**Biaxial strain in the (100) plane that gives Zn2CdHgS4 (Cm) the wanted volume per atom**

The workflow varies the biaxial strain in the (100) plane for Zn2CdHgS4 (Cm). It stops when the calculated volume per atom is within 0.060 Å³ of 22.121 Å³. All runs use AM05 in SIESTA. Only the settings -3, -2, -1 and 0 % are available for runs.

Run one uses 0 %. It yields 22.517 Å³. The value so far is too high. Since stretching a crystal usually gives it more volume, the next setting is taken from the side this points to. That setting is −2 %. It gives 21.967 Å³. Fitting a straight line to the last two runs gives an estimate of −1.4 %. The run is made at −1 %, the nearest available setting. The result is 22.242 Å³. The results for the neighbouring settings −2 % and −1 % enclose the target of 22.121 Å³. Both lie outside the tolerance. The workflow reports −1 % as the closest, with 22.242 Å³. A straight line through the two results crosses the target at about −1.4 %.